**Which strain along [001] under uniaxial stress gives Zn6WTeN8 (Pm) the wanted transverse strain**

The goal is the strain along [001] under uniaxial stress that brings the transverse strain of Zn6WTeN8 (Pm) to -0.4 %, with a tolerance of 0.1 %. The runs use SevenNet-l3i5 in SevenNet 0.13.0. Our setup supports runs at -2.4, -1.2, +1.2 and +2.4 % only.

Starting at -2.4 %, the calculation gives 0.8 %. The value so far is too high. Since a crystal that is stretched in one direction usually shrinks across it, the search moves to -1.2 %, which gives 0.4 %.

The last two runs, joined by a straight line, point to roughly +1.2 %. At +1.2 %, the nearest available setting, the result is -0.4 %. The result matches the target of -0.4 % within the tolerance, and the search stops after three runs.